Which of 9 crystals that contain tantalum has an elastic constant C11 of 414 GPa, within 9 GPa? Each candidate is calculated in turn. The calculations use PET-OMAD-S in UPET 0.3.1.

Earlier calculations supply the formation energy. The table gives it for every candidate.

<table>
<tr><th>candidate</th><th>structure</th><th>formation energy (eV/atom)</th></tr>
<tr><td>Ti2Ta3Si2C3</td><td>R3m</td><td>-0.69</td></tr>
<tr><td>TaAl3</td><td>I4/mmm</td><td>-0.31</td></tr>
<tr><td>TaSiAs</td><td>P4/nmm</td><td>-0.59</td></tr>
<tr><td>Ta2CuRu</td><td>P4mm</td><td>-0.11</td></tr>
<tr><td>TaP</td><td>WC type</td><td>-1.01</td></tr>
<tr><td>TaAlRu2</td><td>Heusler</td><td>-0.71</td></tr>
<tr><td>HfTaC2</td><td>P4/mmm</td><td>-0.89</td></tr>
<tr><td>Ta2WN3</td><td>P-6</td><td>-0.97</td></tr>
<tr><td>TaVN</td><td>P3m1</td><td>-0.98</td></tr>
</table>

The candidates are crystals that contain tantalum. For such crystals that contain tantalum, earlier results link a higher formation energy with a lower elastic constant C11 in most cases. The choice relies on this link. The search starts with TaAl3. The result is 209 GPa. That is too low. The next candidate has a lower formation energy. It is HfTaC2, with a formation energy of -0.89 eV/atom. It gives 477 GPa. Drawn straight through the last two results, the line meets the target near -0.75 eV/atom in formation energy. TaAlRu2 comes nearest of the rest, at -0.71 eV/atom. The value is 417 GPa. This is the crystal sought. The search is complete.